### Selecting one of the crystals of space group Immm by its formation energy

The formation energy is to be calculated with PBE+U in VASP 6.6.1, one crystal at a time, until one of 9 crystals of space group Immm is found with a value of −0.34 eV/atom, within 0.07 eV/atom.

The following table lists the candidates with their mean atomic mass, which is known beforehand.

| candidate | mean atomic mass (u) |
|---|---|
| GdZn6Cu2Ir4 | 111.19 |
| Ba2SrNi2O5 | 55.97 |
| SrGd2Pd6P6 | 81.77 |
| SmEu2Ru6Sn5 | 118.16 |
| LuMn3Fe4O12 | 37.76 |
| Gd12AlGaCo4 | 123.30 |
| LaGd2Ni4P4 | 73.83 |
| Eu12Rh5Sb | 136.66 |
| Gd3Al8Rh3 | 71.17 |

A guide for the search comes from earlier results for crystals of space group Immm. Within this group, a higher mean atomic mass mostly goes with a higher formation energy.

Candidate 1 is Gd3Al8Rh3, giving −0.69 eV/atom. The result lies below the target, which points to a higher mean atomic mass. The next candidate is SrGd2Pd6P6, with 81.77 u, and it gives −0.91 eV/atom. This runs against the rule of thumb: the result for SrGd2Pd6P6 lies further from the target. The mean atomic mass is therefore not the only thing that matters, and the search proceeds. Because the last result falls short of the target, GdZn6Cu2Ir4 is taken next for its higher mean atomic mass of 111.19 u. Its result is −0.27 eV/atom. This value satisfies the tolerance, and the search among the crystals stops with this one.